Finding the thickness of a film with (100) faces that gives MgMnGe (P4/nmm) a chosen net spin moment per atom

At which thickness of a film with (100) faces does the net spin moment per atom of MgMnGe (P4/nmm) reach 0.73 μB, to within 0.01 μB? Calculations with PBEsol in the unnamed plane-wave code are used to find out. A run may be requested at 3.8, 5.7, 7.7 and 9.6 Å, but not at any other setting.

We begin at 7.7 Å, which gives 0.75 μB.
The value is too high. A single run cannot tell us in which direction to move, so we try 9.6 Å next, which gives 0.73 μB.
The result falls within the tolerance, so no further runs are needed. In all, two runs were made.